# Searching crystals of space group P4/mmm that contain platinum for a wanted formation energy

The search runs over 15 crystals of space group P4/mmm that contain platinum. The target formation energy is -0.484 eV/atom, within 0.050 eV/atom. One candidate at a time gets a PBEsol calculation in the unnamed code.

We start from what earlier calculations give us. That is the volume per atom of every candidate, listed below.

```
candidate    volume per atom (Å³)
Cs2PtI4                      48.6
Fe6AgPt                      12.6
Cu2PtW                       13.5
HfCoPt6                      15.0
LiMgPt6                      14.5
Ni5Pd2Pt                     12.2
Fe6AuPt                      12.6
TaAlPt2                      15.1
Cs2PtCl4                     35.8
NiCu2Pt                      12.1
Fe6CuPt                      11.7
Al5Co4Pt                     11.9
MgPt2W                       15.3
Mg2TaPt3                     15.6
Al6Ni3PtRu2                  12.7
```

Earlier results for crystals of space group P4/mmm that contain platinum show a trend. Those with a larger volume per atom mostly have a lower formation energy. We use this to guide the choice.

1. Take Fe6AuPt first. It gives 0.055 eV/atom.
2. That is too high. So we want a crystal whose volume per atom is larger. We take Mg2TaPt3, with a volume per atom of 15.6 Å³. It gives -0.763 eV/atom.
3. Use the last two results for a linear estimate. It gives a volume per atom near 14.6 Å³. The best match left is LiMgPt6, at 14.5 Å³, which gives -0.475 eV/atom.

That result falls inside the tolerance. The search ends here with this crystal, after three runs.